The aim is to find, among 14 crystals of space group C222, one with a band gap of 6.0 eV, within 0.2 eV. Candidates are calculated one at a time with HSE06 in VASP 6.6.1. PBE was used beforehand to relax the crystal structures. The table lists the mean atomic mass of each candidate, which is already known.

```json
[
  {"candidate": "AlGaIn4As6", "mean atomic mass (u)": 83.8},
  {"candidate": "ZrHf2TiO8", "mean atomic mass (u)": 52.0},
  {"candidate": "Mn2SeS", "mean atomic mass (u)": 55.2},
  {"candidate": "Zr2GeO6", "mean atomic mass (u)": 39.0},
  {"candidate": "ZrHf2TiS8", "mean atomic mass (u)": 62.7},
  {"candidate": "Cd6TeSeS4", "mean atomic mass (u)": 84.1},
  {"candidate": "Ti2GeO6", "mean atomic mass (u)": 29.4},
  {"candidate": "Cd2HgTe3", "mean atomic mass (u)": 134.7},
  {"candidate": "ZrGe3O8", "mean atomic mass (u)": 36.4},
  {"candidate": "Ti2SnO6", "mean atomic mass (u)": 34.5},
  {"candidate": "ZnCdHg8S10", "mean atomic mass (u)": 105.2},
  {"candidate": "GeC2O6", "mean atomic mass (u)": 21.4},
  {"candidate": "HfNb2O6", "mean atomic mass (u)": 51.1},
  {"candidate": "RbKMg4As2S2", "mean atomic mass (u)": 43.6}
]
```

Among crystals of space group C222, a higher mean atomic mass has mostly gone with a smaller band gap in earlier results. The search uses this as a guide.

Starting with ZnCdHg8S10, the band gap comes out as 0.7 eV.

Since the result is too low, Ti2GeO6 is chosen for its lower mean atomic mass (29.4 u). It gives 5.3 eV.

Too low. Next comes GeC2O6, whose mean atomic mass is lower at 21.4 u, and it gives 6.1 eV.

This is within the tolerance of the target, so this crystal is the one sought.